r2SCAN calculations in the unnamed code, one candidate at a time, seek a band gap of 0.44 eV (within 0.05 eV) among 14 crystals that contain arsenic. Earlier calculations provide the mean nearest-neighbour distance of every candidate, listed below.

```
candidate	structure	mean nearest-neighbour distance (Å)
Al2InAsP2	Imm2	2.427
Al2Ga3InAs6	P31m	2.467
La2Pd4AsP3	Amm2	2.553
GaInAsP	Pmc2_1	2.435
Ga2SbAs	R3m	2.508
AlIn5As6	Cm	2.578
Rb5Ca2As3	I4/mmm	3.380
K2PbAs2	Ibam	2.985
AlGa2In3As2P4	Cm	2.451
WAs2	I4/mmm	2.658
Al5Sb2As3	Imm2	2.499
BAs	zinc blende	2.071
In4SbAs2P	Cmmm	2.811
NbAs2	C2/m	2.610
```

In earlier results for crystals that contain arsenic, the band gap is mostly smaller where the mean nearest-neighbour distance is larger. Candidates are chosen accordingly. First candidate: Al2InAsP2, giving 1.69 eV. To bring the value down, K2PbAs2 with a larger mean nearest-neighbour distance (2.985 Å) is calculated next: 0.79 eV. The result is too high, so Rb5Ca2As3 follows, with a larger mean nearest-neighbour distance of 3.380 Å. It yields 0.46 eV. The result is within the tolerance, and this crystal is the one sought.